Maximum atomic spin moment of Mn3PtN (P-4m2) as a function of biaxial strain in the (001) plane

We want the biaxial strain in the (001) plane at which Mn3PtN (P-4m2) has a maximum atomic spin moment of 2.29 μB, with a tolerance of 0.02 μB. Each run is a PBEsol calculation in Quantum ESPRESSO. For this question, the set of allowed settings is fixed: -3.6, -2.4, -1.2 and 0 %.

At 0 %, the first run gives 2.46 μB. The result of the first run, made at the edge of the range of settings, was above the target. This leaves settings on one side only. Of these, −2.4 % is run next, with the result 2.24 μB. We know the target lies between the results for −2.4 % and 0 %, so we run at −1.2 % in between. It gives 2.36 μB. No available setting meets the tolerance. The settings −2.4 % and −1.2 % are neighbours, and the target of 2.29 μB falls between their results. Of these, −2.4 % comes closest, with 2.24 μB. Linear interpolation between them places the target at about −1.9 %.